**Which of the crystals that contain carbon comes closest to the target density**

Our aim was to identify, among 10 crystals that contain carbon, a crystal with a density of 3.133 g/cm³ to within 0.400 g/cm³. Each candidate's density was calculated in turn with r2SCAN in the unnamed plane-wave code.

The table below gives the mean atomic mass of each candidate, which was known before the search began.

| candidate | structure | mean atomic mass (u) |
|---|---|---|
| TaNbC2 | P-6 | 74.47 |
| Ca3NbAs2C | P-6m2 | 53.57 |
| TaMoC2 | Pmm2 | 75.23 |
| Ge9Sn4C3 | P3m1 | 72.78 |
| Sc2AlC2 | I4/mmm | 28.18 |
| NbAlC2 | R-3m | 35.98 |
| WMoC | P2_12_12 | 97.27 |
| Ir4C | Pm-3m | 156.18 |
| TaW2C3 | P-6m2 | 97.44 |
| TiFe2C | Heusler | 42.89 |

The selection was guided by the trend seen earlier for crystals that contain carbon, in which a higher mean atomic mass mostly comes with a higher density.

1. Our starting point was WMoC, for which the calculation gave 12.999 g/cm³.
2. Since the value lay above the target, the next candidate was Sc2AlC2, which has a lower mean atomic mass of 28.18 u, and its calculation returned 3.400 g/cm³.

With this result the sought crystal had been found, and no further candidates were examined.